What strain along [111] under uniaxial stress gives Ni3Ge (Cu3Au type) the density we are after

The aim was a density of 8.89 g/cm³ for Ni3Ge (Cu3Au type), within 0.01 g/cm³, by adjusting the strain along [111] under uniaxial stress. All runs were PBE calculations in SIESTA 5.4.2. I should mention that I'm limited to 0, +0.8, +1.6 and +2.4 %, and runs at any other setting aren't possible.

The first run, at 0 %, gave 8.92 g/cm³. Because stretching a crystal usually lowers its density, a value that is too high tells you which side of the range to search. I therefore went to +1.6 % and got 8.85 g/cm³. Fitting a straight line to the last two runs points to about +0.69 %. The run at +0.8 %, as close to that as the settings allow, gave 8.89 g/cm³. That falls within the tolerance, so no further runs were needed.